For CuAg5As2S8 (C2), we vary the pressure until the density matches 5.074 g/cm³ to within 0.007 g/cm³, calculated with PBEsol in Quantum ESPRESSO 7.5. No setting other than 0, 0.5, 1, 1.5 and 2 GPa can be sampled.

At 0 GPa, the initial calculation yields 4.965 g/cm³.
1 GPa is chosen next because the value is too low and pressure raises the density. This run gives 5.035 g/cm³.
The last two results, joined by a straight line, meet the target at roughly 1.56 GPa. At 1.5 GPa, the nearest setting, the calculation yields 5.071 g/cm³.
No further adjustment is required, as this result meets the tolerance.